For HfNiSi (half-Heusler), at which pressure does the lattice parameter a come to 5.774 Å within 0.005 Å? This is settled by PBE calculations in Quantum ESPRESSO 7.5. Only 0, 2, 4 and 8 GPa are on offer as run settings.

The first run, at 0 GPa, gives 5.804 Å. Current result too high. Physically, pressure usually shortens the lattice parameters. That points towards 2 GPa, which returns 5.777 Å. That is within the tolerance of the target, so the search stops here after two runs.